We searched 10 crystals of space group P-6m2 for one with an elastic constant C11 of 41.9 GPa, within 5.0 GPa, calculating the elastic constant C11 of each candidate in turn with PET-OMAD-S in UPET 0.3.1.

The table below gives the mean nearest-neighbour distance for each candidate, taken from calculations made earlier.

```
candidate	mean nearest-neighbour distance (Å)
Zr2TiNb3	2.74
MgTiIn2N4	2.07
CsSr2AsI2	3.34
Mg6GaSb	3.07
InCuAu2	2.73
Al4As2S3	2.44
In2Bi3Sb	3.12
Sc2CuSiN4	1.94
In2SbP3	2.76
CaMg14Ta	3.06
```

Previous results for crystals of space group P-6m2 pointed to a lower elastic constant C11 in those with a larger mean nearest-neighbour distance, and this served as the guide for the search.

1. We started with In2SbP3, which gave 95.3 GPa.
2. With the result too high, we chose Mg6GaSb, whose mean nearest-neighbour distance of 3.07 Å was larger. Its calculation gave 63.8 GPa.
3. The last two results, joined by a straight line, suggested a mean nearest-neighbour distance of about 3.29 Å. The next run was therefore for CsSr2AsI2, at 3.34 Å, and gave 32.6 GPa.
4. A linear estimate from the last two results placed the target near a mean nearest-neighbour distance of 3.26 Å. The closest remaining candidate was In2Bi3Sb (3.12 Å), which gave 41.5 GPa.

This was the crystal we had been looking for, and the search ended there.